# Finding a crystal with a chosen minimum direct gap among crystals that contain aluminium

In this example we had 10 crystals that contain aluminium and wanted to find one with a minimum direct gap of 0.435 eV, within 0.100 eV. We calculated the minimum direct gap with PBEsol in the unnamed plane-wave code, one candidate at a time. The formation energy of each candidate was already known from earlier calculations. We listed these values in the table below.

| candidate | structure | formation energy (eV/atom) |
|---|---|---|
| YAl2InO6 | Cm | -2.706 |
| AlGa7N8 | Cm | -0.696 |
| MgHfAl2O6 | R3 | -3.109 |
| SrHfAl2O6 | P4/mmm | -3.003 |
| AlGaSbP | Pm | -0.261 |
| Al2Ga2InN5 | Imm2 | -0.776 |
| Ba2NbAlO6 | P4/mmm | -3.003 |
| AlGa2InAs4 | P3m1 | -0.286 |
| Sr2NbAlO6 | Fm-3m | -3.104 |
| Al4CdAs4Se | R3m | -0.457 |

Our choice was guided by earlier results for crystals that contain aluminium. In those, a higher formation energy had mostly come with a smaller minimum direct gap.

The first candidate was Sr2NbAlO6, and its minimum direct gap came out as 3.054 eV. Since the value was too high, the next candidate needed a higher formation energy. We took Al2Ga2InN5 (-0.776 eV/atom), which gave 1.485 eV. The result was above the target. We therefore picked AlGaSbP, with a higher formation energy of -0.261 eV/atom, and got 0.445 eV. Since this matched the target of 0.435 eV closely enough, we had found the crystal we wanted.